This section seeks the share of Mg replaced by Cd that brings the Poisson's ratio of MgCl2 (CdI2 type) to 0.2968, within 0.0020. The calculations are done with PBE+D3(BJ) in VASP. Only the settings 0, 33.3, 66.7 and 100 % were available for the runs.

With 66.7 % as the first setting, the result is 0.2855. Since the value is too low and one run alone cannot show the direction, a second run follows at 100 %, giving 0.2963. This is within the tolerance, so the search ends here.